Tuning the volume per atom of PdPt3Si2Ge2 (Pm) by strain along [100] under uniaxial stress

I need the strain along [100] under uniaxial stress at which PdPt3Si2Ge2 (Pm) has a volume per atom of 15.65 Å³, with a tolerance of 0.01 Å³. To find it I ran r2SCAN calculations in VASP at several settings. I can run the calculation at -1.6, -0.8, 0, +0.8 and +1.6 % and at no other setting.

At 0 % the result is 15.73 Å³.

Status: the value is too high. From physics, stretching a crystal usually gives it more volume. I therefore ran -1.6 % next, which returned 15.65 Å³. That is within tolerance, so I stopped there.